### Locating a required in-plane Young's modulus among sheets that contain iodine

Among 9 sheets that contain iodine, we seek an in-plane Young's modulus of 10 N/m, within 1 N/m. Each trial is one PET-OMAD-S calculation in UPET.

Start from mean nearest-neighbour distance, known for each candidate from earlier calculations.

```
candidate  mean nearest-neighbour distance (Å)
PbIF                                    2.8071
CaI2                                    3.1056
LiAlI4                                  2.7571
CdI2                                    2.9735
HfIN                                    2.4302
PbI2                                    3.2145
Zn2PI                                   2.3905
GeI2                                    2.9755
SnI2                                    3.1594
```

Guide: in earlier results for sheets that contain iodine, the in-plane Young's modulus is mostly lower where the mean nearest-neighbour distance is larger.

Candidate 1 is HfIN, which gives 145 N/m. Since the value is too high, PbI2 follows, its mean nearest-neighbour distance being larger at 3.2145 Å. It yields 10 N/m. The search ends here: this crystal is the one sought, after two runs.